# Tuning the mean nearest-neighbour distance of Hf4TiC5 (C2/m) through the thickness of a film with (100) faces

To find the thickness of a film with (100) faces at which Hf4TiC5 (C2/m) attains a mean nearest-neighbour distance of 2.2051 Å, within 0.0050 Å, we performed a series of PET-MAD-S 1.6 calculations with UPET 0.3.1. Since runs are possible only at 4.6, 9.3, 13.9 and 18.6 Å, the answer is restricted to these values.

Starting at 9.3 Å, we obtain 2.1424 Å.

This value is too low, and since a single run does not show in which direction to proceed, a second calculation was performed at 4.6 Å, giving 2.1061 Å.

Since the change went the wrong way, the following run was placed on the opposite side, at 13.9 Å. It gives 2.1846 Å.

Although the change went the right way, it was too small, and the next calculation was therefore made further on, at 18.6 Å. It yields 2.2051 Å.

This value lies within the tolerance, so the search was complete after four runs.